**The uniaxial strain along z at which Cu3N (Pm-3m) reaches a target shortest interatomic distance**

The task: find the uniaxial strain along z at which Cu3N (Pm-3m) has a shortest interatomic distance of 1.850 Å, to within 0.003 Å. We compute with PBEsol in the unnamed code. Only -3, -2.4, -1.8, -1.2, -0.6 and 0 % are available as settings for the runs.

The first run, at 0 %, gives 1.882 Å. The current result is too high. We use the fact that stretching a crystal usually moves its atoms apart and choose −1.2 % as the next setting. This run gives 1.860 Å. Through the last two results, a straight line hits the target near −1.75 %. At −1.8 %, the nearest setting we can use, we get 1.849 Å. The result meets the target 1.850 Å within the tolerance, and we stop here after three runs.